For Ag3PS4 (Pmn2_1), the question is at which biaxial strain in the (001) plane the density reaches 4.813 g/cm³, within 0.001 g/cm³. Calculations with PBEsol in VASP 6.6.1 answer it one run at a time. Only the following settings can be computed: 0, +1.2, +2.4 and +3.6 %.

The first run, at 0 %, gives 4.861 g/cm³. It is known that stretching a crystal usually lowers its density. Because the result obtained so far is too high, the next run uses +1.2 %, and it yields 4.815 g/cm³. The direction was right and the step too small. At +2.4 %, further along, the result is 4.813 g/cm³. The target of 4.813 g/cm³ has now been reached closely enough, and the search finishes after three runs.